Target: a band gap of 0.204 eV for AlIn3N4 (Pm), within 0.004 eV. To get there, the strain along [010] under uniaxial stress is changed and each run is calculated in VASP with PBE. Calculations are limited to -2.25, -1.5, -0.75 and 0 %.

Run 1, at 0 %, yields 0.293 eV.

With the first run at the end of the range and the result too high, the search can only go one way. -1.5 % comes next and gives 0.237 eV.

Straight-line estimate: -2.38 %. The run at -2.25 %, nearest to it, yields 0.205 eV.

This meets the target of 0.204 eV. Search ends.